At which biaxial strain in the (010) plane does the density of Mg3Te2Se (Imm2) reach 3.534 g/cm³, within 0.006 g/cm³? Calculations with LAK in VASP answer this. The data set covers 0, +0.75, +1.5 and +2.25 % and no other settings.

At 0 %, the first run gives 3.551 g/cm³. So far the result is too high. We know that stretching a crystal usually lowers its density. This points to +0.75 %, which gives 3.519 g/cm³. No setting meets the target. 0 % and +0.75 % are neighbours, and the target of 3.534 g/cm³ lies between their results. Neither result is within the tolerance. The closest is +0.75 %, with 3.519 g/cm³. A straight line between the two results reaches 3.534 g/cm³ at about +0.40 %.